We determine, with rSCAN in VASP, the biaxial strain in the (001) plane at which Li2NbSe2 (P-4m2) attains a mean nearest-neighbour distance of 2.572 Å to within 0.001 Å. Calculations are available only at 0, +0.8, +1.6 and +2.4 %.

At +0.8 %, the result is 2.556 Å.

With the value too low, the next step follows from physics: stretching a crystal usually moves its atoms apart. Hence +1.6 %, giving 2.563 Å.

Linear estimation puts the target at about +2.63 %. The nearest setting available is +2.4 %, giving 2.571 Å.

With this result within tolerance, the search for 2.572 Å ends.